# Adjusting strain along [1-100] under uniaxial stress in MoC (WC type) until the density matches the target

Question for this entry: at which strain along [1-100] under uniaxial stress does the density of MoC (WC type) come to 8.77 g/cm³ (within 0.01 g/cm³)? I answer it with r2SCAN runs in the unnamed plane-wave code. My runs have to be done at one of -2, -1, 0, +1 and +2 %.

I started at 0 % and got 8.67 g/cm³. The current value is too low, and stretching a crystal usually lowers its density. That points me to −2 %, which came out at 8.77 g/cm³. This is within tolerance, so the search ends after two runs.